Task: find the pressure that brings the lattice parameter a of CsF (rock salt) to 5.83 Å. The result may deviate by 0.01 Å. We compute with PBEsol in GPAW 26.7.0. We can run the calculation at 0, 1, 2, 3 and 4 GPa, and at no other setting.

First run: at 0 GPa, the value is 5.96 Å. The value so far is too high. We know that pressure usually shortens the lattice parameters. The next setting is therefore 2 GPa. It gives 5.83 Å. This matches the target of 5.83 Å within the tolerance. The search ends after two runs.